This section determines the thickness of a film with (100) faces at which the electron affinity of Sc3InN4 (I4/mmm) reaches 2.789 eV, within 0.010 eV. The answer is obtained from PBEsol calculations in Quantum ESPRESSO 7.5. The available runs are restricted to the settings 4.5, 6.8, 9 and 11.3 Å.

A first calculation at 6.8 Å gives 2.741 eV. The result lies below the target. To establish the direction, a second calculation is carried out at 4.5 Å, which yields 2.611 eV. The last step moved away from the target, so the next run is at 9 Å, on the other side. It gives 2.789 eV. The result agrees with the target of 2.789 eV within the tolerance, so no further run is needed.